Runs with r2SCAN in GPAW 26.7.0 are used to find the biaxial strain in the (10-10) plane at which SrGaGeH (P3m1) has a strain normal to the plane of 0.41 %, to within 0.09 %. Calculations are available only at the following settings: -2, -1, +1 and +2 %.

The search begins at +2 %, which gives -0.86 %. Because a crystal that is stretched in a plane usually gets thinner across it, a value that is too low points the search towards +1 %, where the result is -0.44 %. The last two runs, joined by a straight line, point to about -1.0 %. The nearest setting that can be used is -1 %, giving 0.44 %. That is close enough to 0.41 %, and no further runs are made. In total three runs were needed.